Screening crystals that contain tantalum for a target mean nearest-neighbour distance

Which of the 11 crystals that contain tantalum has a mean nearest-neighbour distance of 2.446 Å, to within 0.030 Å? The mean nearest-neighbour distance is calculated for one candidate at a time with PBE in VASP 6.6.1. For all candidates, the mean atomic mass is available in advance:

```json
[
  {"candidate": "TaNbP2", "structure": "P-6", "mean atomic mass (u)": 84},
  {"candidate": "TaBrO2", "structure": "P4/mmm", "mean atomic mass (u)": 73},
  {"candidate": "Ta2GeC", "structure": "Immm", "mean atomic mass (u)": 112},
  {"candidate": "HfTa", "structure": "CsCl type", "mean atomic mass (u)": 180},
  {"candidate": "Ti2TaRu3Ge3", "structure": "Amm2", "mean atomic mass (u)": 89},
  {"candidate": "Ta3Sn", "structure": "Pm-3n", "mean atomic mass (u)": 165},
  {"candidate": "Hf2Ta3V3C8", "structure": "Pm", "mean atomic mass (u)": 72},
  {"candidate": "TaNbCu2O6", "structure": "R3", "mean atomic mass (u)": 50},
  {"candidate": "Zr2Ta2Si3Ge", "structure": "Pm", "mean atomic mass (u)": 88},
  {"candidate": "TaNbTeC", "structure": "Imm2", "mean atomic mass (u)": 103},
  {"candidate": "Ta2Mn2O7", "structure": "Fd-3m", "mean atomic mass (u)": 53}
]
```

The search draws on a trend seen in earlier results for crystals that contain tantalum, where a higher mean atomic mass mostly comes with a larger mean nearest-neighbour distance.

We begin with Zr2Ta2Si3Ge, which gives 2.651 Å. The result lies above the target. We therefore move to a lower mean atomic mass and try Ta2Mn2O7 (53 u), which gives 2.047 Å. The last two results, joined by a straight line, indicate a mean atomic mass of around 76 u. The closest candidate still available is TaBrO2 (73 u). Its result is 2.122 Å. Too low. The next choice is TaNbP2, whose mean atomic mass of 84 u is higher, and it yields 2.447 Å. This crystal meets the target of 2.446 Å, which concludes the search after four runs.